A search over biaxial strain in the (0001) plane for a chosen volume per atom of LiNbO3 (R-3)

The aim was to find the biaxial strain in the (0001) plane at which the volume per atom of LiNbO3 (R-3) reached 12.1 Å³, within 0.1 Å³. This was done with PBE calculations in VASP. The calculations were restricted to the settings -2.4, -1.2, 0, +1.2 and +2.4 %, and no other values were accessible.

At 0 %, the first run gave 11.7 Å³. The value so far was too low. Since stretching a crystal usually gives it more volume, the next run used +2.4 %, which gave 12.2 Å³. This was within the tolerance, and the search ended there.